Setting the lattice parameter a of Y4ZrHfO10 (Amm2) through the share of Y replaced by Sc

You want to know what share of Y replaced by Sc brings the lattice parameter a of Y4ZrHfO10 (Amm2) to 10.654 Å, give or take 0.020 Å. I find out with r2SCAN in VASP. The available runs cover 0, 25, 50, 75 and 100 %, with nothing in between.

The first run, at 0 %, gives 10.851 Å.

The first run was made at an extreme of the available settings, and the value obtained was too high. Only the settings on one side therefore remain, and 25 % is taken next. It gives 10.760 Å.

From the last two runs, a linear estimate gives about 54 %. The nearest available setting is 50 %, and there I get 10.642 Å.

That is within the tolerance, and the search stops here.